We look for a crystal among 9 crystals of space group Pmm2 whose formation energy is −0.4081 eV/atom, to within 0.0500 eV/atom. Each candidate is calculated in turn with PBEsol, using VASP. The following table lists the mean nearest-neighbour distance of each candidate, taken from earlier calculations.

```
candidate	mean nearest-neighbour distance (Å)
NaVSeO	2.13
CoCuPdSn	2.66
TiTaNbVO8	1.87
RuOsB4	1.93
Nb4Zn3In6Si3	2.73
HfNb2VN4	2.14
TiWGe2	2.65
Al5InAs6	2.47
Pb6Te3Se2S	3.06
```

In earlier results for crystals of space group Pmm2, crystals with a larger mean nearest-neighbour distance were mostly found to have a higher formation energy. This is taken into account when selecting the next candidate.

The first candidate is NaVSeO, and its formation energy comes out as −1.2605 eV/atom.

That is below the target, so we choose Al5InAs6, whose mean nearest-neighbour distance of 2.47 Å is larger. It gives −0.3879 eV/atom.

This crystal is the one sought, and the search ends with two runs in total.